Which of the films that contain arsenic reaches a target electron affinity

The aim is to find, among 10 films that contain arsenic, a crystal with an electron affinity of 3.62 eV within 0.04 eV. Candidates are calculated one after another with revTPSS in VASP 6.6.1. All geometries had been relaxed with PBEsol prior to the calculations reported here.

Below, the band gap of each candidate is given as found in earlier calculations.

| candidate | crystal structure | film | band gap (eV) |
|---|---|---|---|
| Al2InAsP2(11-20) | P3m1 | 8.0 Å | 1.2 |
| Ga5As4P(11-20) | R3m | 4.0 Å | 1.7 |
| Al2InAs2P(100) | I-4m2 | 10.1 Å | 0.6 |
| GaInAs2(11-20) | R3m | 8.3 Å | 1.1 |
| Ga3In2SbAs4(010) | Cm | 4.2 Å | 1.5 |
| Al2AsP(11-20) | R3m | 13.8 Å | 0.9 |
| AlGa2SbAs2(100) | Imm2 | 4.1 Å | 1.1 |
| GaIn4As4P(100) | I-4m2 | 8.4 Å | 1.0 |
| GaIn2As3(100) | I-4m2 | 8.4 Å | 1.0 |
| GaIn2As2P(010) | Cm | 4.2 Å | 1.7 |

The choice here is guided by earlier results for films that contain arsenic: a larger band gap mostly comes with a smaller electron affinity.

1. First in line is Al2InAs2P(100), with a calculated value of 4.54 eV.
2. Since the value is too high, we turn to Ga3In2SbAs4(010), with a larger band gap of 1.5 eV. The result is 3.59 eV.

That matches the target of 3.62 eV, so this is the crystal that was sought.